Screening crystals of space group P-31m by Sommerfeld coefficient

The task is to pick from 9 crystals of space group P-31m the one whose Sommerfeld coefficient is 4.93 mJ/(K²·mol of atoms), to within 0.20 mJ/(K²·mol of atoms). Each candidate in turn is calculated with PBEsol+DMFT, using w2dynamics. All crystal structures had been relaxed with r2SCAN before these calculations. The DMFT results are for the paramagnetic state at 600 K. The maximum instantaneous d-shell moment of every candidate is known from earlier calculations. The table lists them.

| candidate | max. instantaneous moment of a d shell (μB) |
|---|---|
| Mo2C | 1.748 |
| Mo2N | 1.758 |
| Ni2Rh7 | 1.312 |
| Pd2Pt7 | 0.769 |
| Nb6CN2 | 1.682 |
| SrRu2O6 | 1.865 |
| BaMo2O6 | 1.659 |
| Nb2N | 1.676 |
| SrPd2O6 | 1.246 |

For crystals of space group P-31m, earlier results show that a larger maximum instantaneous d-shell moment mostly goes with a smaller Sommerfeld coefficient. This guides the choice.

The first candidate is Nb2N. Its Sommerfeld coefficient comes out as 1.01 mJ/(K²·mol of atoms).

This lies below the target. We move to a smaller maximum instantaneous d-shell moment and pick Pd2Pt7 (0.769 μB). It gives 4.86 mJ/(K²·mol of atoms).

This is the crystal we looked for.